# The electron affinity of MgO (rock salt) as a function of thickness of a film with (110) faces: work so far

For MgO (rock salt), the task is to tune the thickness of a film with (110) faces until the electron affinity is 2.494 eV, within 0.010 eV. Each setting is calculated with PBEsol+D3(BJ) in SIESTA 5.4.2. Only the settings 6, 7.5, 9 and 10.5 Å are available for runs.

Our first calculation was done at 9 Å. It gives 2.325 eV. That is too low, and one run does not tell us which way to go, so we made a second run at 6 Å. It gives 2.489 eV. We stop here. At 6 Å the result is 2.489 eV, close enough to 2.494 eV, and two runs were needed.